### Finding the pressure that gives KSnI2Br (Amm2) a chosen volume per atom

At which pressure does the volume per atom of KSnI2Br (Amm2) equal 43.03 Å³, within 0.50 Å³? Calculations with PET-OMat-S in UPET settle it. Settings are fixed in advance. They are 0, 1.5, 3 and 6 GPa, and runs are possible at these only.

First run: at 6 GPa, the value is 36.92 Å³. So far the result is too low. Since pressure lowers the volume per atom, the search moves to 1.5 GPa. That run gives 43.36 Å³.

The result meets the target of 43.03 Å³ within the tolerance. The search stops after two runs. By interpolation, the setting for exactly 43.03 Å³ is about 1.73 GPa.